This part looks for a crystal among 12 films that contain aluminium whose electron affinity is 3.804 eV, with a tolerance of 0.070 eV. Candidates are calculated one after the other with rSCAN, using VASP 6.6.1. A separate method, r2SCAN, was used to relax the crystal structures before these calculations were made.

Earlier calculations give the band gap for every candidate, as shown in the following table.

| candidate | crystal structure | film | band gap (eV) |
|---|---|---|---|
| AlGaInAs3(11-20) | P3m1 | 8.2 Å | 1.4 |
| Al3AsPN(11-20) | P3m1 | 7.3 Å | 1.7 |
| InAlSb2(11-20) | P3m1 | 4.5 Å | 1.7 |
| AlN(10-10) | wurtzite | 16.2 Å | 3.2 |
| Al2GaInSb4(010) | Cm | 11.0 Å | 0.8 |
| Al2GaSb2As(010) | Imm2 | 12.7 Å | 0.7 |
| Al3Sb2As(010) | Imm2 | 19.1 Å | 0.9 |
| Al4GaSb2As3(11-20) | R3m | 8.3 Å | 1.2 |
| AlIn2Sb3(100) | I-4m2 | 4.5 Å | 1.3 |
| AlBN2(11-20) | R3m | 7.1 Å | 2.5 |
| ScAlN2(11-20) | R3m | 8.2 Å | 2.2 |
| Al2Ga3Sb4As(100) | Imm2 | 8.6 Å | 0.7 |

For films that contain aluminium, previous calculations suggest that a larger band gap usually goes together with a smaller value of the electron affinity. The search made use of this trend. The first candidate is AlN(10-10), and its electron affinity comes out as 2.672 eV. The result lies below the target, so ScAlN2(11-20) is tried next, as its band gap is smaller (2.2 eV). It gives 2.174 eV. The result for ScAlN2(11-20) does not follow the rule of thumb and lies further from the target. This means that other things besides the band gap play a part, and the search goes on. Since the result is below the target, a crystal with a smaller band gap is chosen next. This is Al2Ga3Sb4As(100), whose band gap is 0.7 eV, and it gives 4.228 eV. A straight line through the two latest results points to a band gap near 1.0 eV. The remaining candidate closest to this is Al3Sb2As(010) (0.9 eV). The calculation yields 4.290 eV. Here the rule of thumb fails, because the result for Al3Sb2As(010) moved away from the target. The band gap alone does not decide the outcome, so the search continues. Since the result is above the target, a crystal with a larger band gap is chosen next. This is AlIn2Sb3(100), whose band gap is 1.3 eV, and it gives 3.803 eV. The result is within the tolerance, which means this crystal is the answer, found after five runs.